# Screening of crystals that contain oxygen for a chosen electronic permittivity

Which of 13 crystals that contain oxygen has an electronic permittivity of 5.69, within 0.10? We calculate electronic permittivity for one candidate at a time, at the LDA level with Quantum ESPRESSO 7.5. Crystal structures were relaxed beforehand with r2SCAN.

The table below lists the band gap of each candidate, known from earlier calculations.

| candidate | structure | band gap (eV) |
|---|---|---|
| PbTiO3 | P4mm | 1.768 |
| BaZrO3 | cubic perovskite | 3.101 |
| Nb2O5 | C2/m | 2.556 |
| MgO | wurtzite | 3.470 |
| ZrHfO4 | P-4m2 | 4.213 |
| KNbO3 | R3m | 2.287 |
| BaO2 | I4/mmm | 2.045 |
| KNbO3 | P4mm | 1.534 |
| LiO | P6_3/mmc | 2.111 |
| KTaO3 | cubic perovskite | 2.067 |
| Ba2SrO3 | Cmcm | 2.525 |
| AlCuO2 | P6_3/mmc | 1.996 |
| TiO2 | I4_1/amd | 2.045 |

For crystals that contain oxygen, earlier results show that a larger band gap mostly goes with a lower electronic permittivity. This trend guides the choice of the next candidate.

Starting with PbTiO3 yields 6.57. Next is KNbO3 (R3m), whose band gap of 2.287 eV is larger. Its result is 5.33. Next comes LiO, whose band gap of 2.111 eV is closest to the linear estimate of 2.136 eV. Its result is 3.19. This departure for LiO shows that band gap does not fully determine the outcome. We continue with the remaining candidates. Next is BaO2, whose band gap of 2.045 eV is smaller. Its result is 3.63. Since the value is too low, AlCuO2 is tried next, having a smaller band gap of 1.996 eV. It yields 5.71. This identifies the crystal sought, which concludes the search.